Target: a volume per atom of 11.6 Å³, within 0.2 Å³. Candidates: 13 crystals that contain sulfur. Method: r2SCAN+rVV10 in VASP 6.6.1, one candidate per run. The table lists the mean atomic mass of each candidate, which is already known.

```
candidate  structure  mean atomic mass (u)
WSeS             R3m                 98.29
BS          wurtzite                 21.44
TaS2            R-3m                 81.69
ReSeS          P-3m1                 99.08
Mo2Te2SeS       P3m1                 93.02
HfSeS          P-3m1                 96.51
W2Se3S            Cm                106.11
CdPbSeS          R3m                107.66
ScBiTe2S         R3m                108.24
Ga2HgS4          I-4                 66.90
PtSnSe2S2       P2/m                 89.31
ZnCdC2S6         R-3                 39.42
NbS2            R-3m                 52.34
```

In earlier results for crystals that contain sulfur, a larger volume per atom mostly comes with a higher mean atomic mass. Candidates are chosen with this in mind.

1. We start with Mo2Te2SeS. It gives 22.3 Å³.
2. This is too high, so a crystal with a lower mean atomic mass is next: BS, with 21.44 u. It gives 11.7 Å³.

This crystal matches the target of 11.6 Å³. No further candidates are needed.